At which pressure does RbPbI2Br (Pmmm) reach an effective hole mass of 0.20 mₑ, within 0.01 mₑ? Runs with PBE+D3(BJ) in SIESTA answer this. Runs are possible only at 0, 2, 4 and 8 GPa.

At 0 GPa the result is 0.37 mₑ.

Run one sat at the edge of the available settings and came out too high. With one side left to search, 4 GPa is next. Result: 0.27 mₑ.

Straight-line estimate: 6.8 GPa. Next run at 8 GPa, the nearest available, returns 0.20 mₑ.

This result is close enough to 0.20 mₑ, and the search ends.